The target is a density of 3.6 g/cm³, with a tolerance of 0.2 g/cm³, and the candidates are 10 crystals of three elements. Their density is calculated one by one with PBEsol in VASP.

The known values of the mean atomic mass for the candidates are collected in the following table.

| candidate | structure | mean atomic mass (u) |
|---|---|---|
| Pb8Se5S3 | Pmmm | 134 |
| Al3NiCu | P3m1 | 41 |
| Co4WMo | P-6m2 | 86 |
| AlCu2Se2 | I4/mmm | 62 |
| Li2AgP | P6_3/mmc | 38 |
| LiLuF4 | I4_1/a | 43 |
| Li2AlAg | F-43m | 37 |
| InAgSn | Imm2 | 114 |
| In2CuCl3 | P-3m1 | 67 |
| Ca3Mn2O8 | R-3m | 28 |

The choice was guided by a trend seen in earlier results for crystals of three elements, namely that a higher mean atomic mass mostly comes with a higher density.

Starting with Li2AgP, the calculated density is 4.2 g/cm³. Since the result lies above the target, the next candidate should have a lower mean atomic mass. This is Ca3Mn2O8, with 28 u, and its calculation gives 3.7 g/cm³. This crystal therefore meets the target of 3.6 g/cm³, and no further candidates need to be examined.